To find which of 10 crystals that contain selenium has a basal-plane lattice thermal conductivity at 300 K of 7.81 W/(m K), within 0.50 W/(m K), we run PBEsol calculations in the unnamed plane-wave code on one candidate at a time. Here is the Debye temperature of each candidate, as found in earlier calculations.

```
candidate    structure  elastic Debye temperature (K)
MgZn3Se4          P3m1                         257.40
Hg4Te3Se         P-4m2                         137.89
Al4CdAs4Se         R3m                         325.42
Hg4Te2SeS         P3m1                         139.81
InCuSe2          P-4m2                         228.25
ZnCd4Te3Se2        R3m                         178.02
Mg3Zn3Se2S4       P3m1                         300.19
ZnCd3Te2Se2       P3m1                         182.62
Zn2Cd2Te3Se       P3m1                         184.34
Hg2SeS           I-42d                         154.69
```

Earlier results for crystals that contain selenium show that those with a higher Debye temperature mostly have a higher basal-plane lattice thermal conductivity at 300 K. We use this to guide the choice.

The first candidate is Al4CdAs4Se, with a basal-plane lattice thermal conductivity at 300 K of 16.33 W/(m K). The result is above the target, so we move to a lower Debye temperature. The crystal InCuSe2, at 228.25 K, gives 8.82 W/(m K). That is too high, so the next crystal should have a lower Debye temperature: Zn2Cd2Te3Se, with 184.34 K. It gives 2.48 W/(m K). The search ends here without a match. From the results so far and the search rule, the crystal we want should have a Debye temperature between 184.34 K and 228.25 K, but none of the untried candidates falls in that range. The closest result was that of InCuSe2, at 8.82 W/(m K).